**Effect of pressure on the density of Ba3P (P6_3/mcm)**

Calculations with r2SCAN in the unnamed code were run to find the pressure that brings the density of Ba3P (P6_3/mcm) to 3.8 g/cm³, within 0.1 g/cm³. Only the following settings are available for the runs: 0, 2, 4 and 6 GPa.

A first run at 4 GPa results in 4.9 g/cm³. Because pressure raises the density, a value that is too high calls for a move toward 0 GPa. The run there gives 3.1 g/cm³. A straight line through the last two runs reaches the target at about 1.6 GPa. The nearest available setting is 2 GPa, which gives 3.8 g/cm³. Since the result falls within the tolerance of the target, the search ends.

The table below gives every run in the order of execution.

| pressure (GPa) | density (g/cm³) |
|---|---|
| 4 | 4.9 |
| 0 | 3.1 |
| 2 | 3.8 |